### Crystals of four elements: selecting by band gap

Target: a band gap of 0.692 eV, within 0.100 eV. Candidates: 11 crystals of four elements. Method: HSE06 in VASP, one calculation at a time. Before these calculations, the structures were relaxed with PBE. For each candidate the mean atomic mass is available in advance:

| candidate | structure | mean atomic mass (u) |
|---|---|---|
| Li2TiMoO6 | Pmm2 | 25.37 |
| SiGe4PbN8 | C2/m | 45.56 |
| Sr2HfTiO6 | Fm-3m | 49.76 |
| LuScTa2Se8 | Cm | 101.13 |
| Pb6Te3Se2S | C2 | 151.33 |
| Sc2GeTe2Se2 | Pmm2 | 82.24 |
| CdPbTeSe | R3m | 131.55 |
| AlGaWO6 | P-42_1m | 41.84 |
| ScHf2TaO8 | I-4 | 59.24 |
| K4Li2AsP | Amm2 | 34.52 |
| GaAgSeS | Pc | 72.16 |

In crystals of four elements, the band gap is mostly smaller where the mean atomic mass is higher. Earlier results show this, and we use it to choose. The search begins with Li2TiMoO6, whose band gap is 2.414 eV. The result is above the target. So the next pick is Sc2GeTe2Se2, with a higher mean atomic mass of 82.24 u. It gives 0.690 eV. That is close enough to 0.692 eV. This crystal is the answer.